Search among crystals of space group P4/mmm for a specified formation energy

A crystal with a formation energy of -0.412 eV/atom, within a tolerance of 0.080 eV/atom, is sought among 10 crystals of space group P4/mmm. Calculations are performed one crystal at a time, with PBEsol in Quantum ESPRESSO.

Values of mean nearest-neighbour distance from earlier calculations are given for all candidates in the following table.

```json
[
  {"candidate": "Sr2VCoO6", "mean nearest-neighbour distance (Å)": 2.025},
  {"candidate": "LiMgPt6", "mean nearest-neighbour distance (Å)": 2.711},
  {"candidate": "Al4CuRh5", "mean nearest-neighbour distance (Å)": 2.538},
  {"candidate": "HfTa3C4", "mean nearest-neighbour distance (Å)": 2.225},
  {"candidate": "Hg3PbTe3Se", "mean nearest-neighbour distance (Å)": 2.970},
  {"candidate": "MgZnO2", "mean nearest-neighbour distance (Å)": 2.118},
  {"candidate": "BaFeSn2O6", "mean nearest-neighbour distance (Å)": 2.172},
  {"candidate": "NbNi2Rh", "mean nearest-neighbour distance (Å)": 2.602},
  {"candidate": "AuPt", "mean nearest-neighbour distance (Å)": 2.781},
  {"candidate": "GaH2F", "mean nearest-neighbour distance (Å)": 1.771}
]
```

The choice of candidates is guided by earlier results for crystals of space group P4/mmm, in which a larger mean nearest-neighbour distance mostly goes with a higher formation energy.

The search begins with Al4CuRh5, giving -0.881 eV/atom.

As the last result is too low, AuPt, with a larger mean nearest-neighbour distance (2.781 Å), was calculated next and gave 0.027 eV/atom.

A straight line through the last two results put the target at a mean nearest-neighbour distance of about 2.664 Å. Of the remaining candidates, LiMgPt6 came nearest (2.711 Å) and gave -0.472 eV/atom.

The target of -0.412 eV/atom is thereby met within the tolerance, and this crystal is identified as the one sought.